Which of 9 crystals that contain indium has a band gap of 1.790 eV, within 0.060 eV? We calculate the band gap with PBEsol0 in the unnamed plane-wave code, one candidate at a time. The atomic positions and cell shapes had already been relaxed with r2SCAN, not with the method used for these calculations.

Each candidate is listed with its mean atomic mass, which is known beforehand.

```
candidate,mean atomic mass (u)
GaInP2 (Pmn2_1),62
VInO4 (Cmmm),38
Ba3In2Se3O3 (Imm2),84
YScIn2N4 (R-3m),52
GaInAs2 (Pmn2_1),84
AlGa2InP4 (Amm2),51
AlInB2P4 (Amm2),36
Ba3In2S3O3 (Imm2),71
Ba3In2Te3O3 (Imm2),97
```

Earlier results for crystals that contain indium show that those with a higher mean atomic mass mostly have a smaller band gap, and we use this to guide the choice.

Starting with VInO4, we obtain 2.725 eV. This is too high, so we move to a crystal with a higher mean atomic mass: Ba3In2S3O3, with 71 u. It gives 2.315 eV. The result is too high. Going to a higher mean atomic mass leads us to Ba3In2Se3O3 (mean atomic mass 84 u), with a result of 1.809 eV. This meets the target: Ba3In2Se3O3 has 1.809 eV, found in three runs.